Calculations with VASP at the PBEsol level were used to find the biaxial strain in the (10-10) plane for which the volume per atom of ZnGeN2 (R-3m) lies within 0.010 Å³ of 9.577 Å³. I could run the calculations only at the following settings: 0, +0.5, +1 and +1.5 %.

My first calculation was made at +1.5 % and gave 9.714 Å³.

The last result was too high, and because stretching a crystal usually gives it more volume, the following run used +0.5 %. It returned 9.577 Å³. Since this value lies within the tolerance, no further runs were needed, and the search took two runs in total.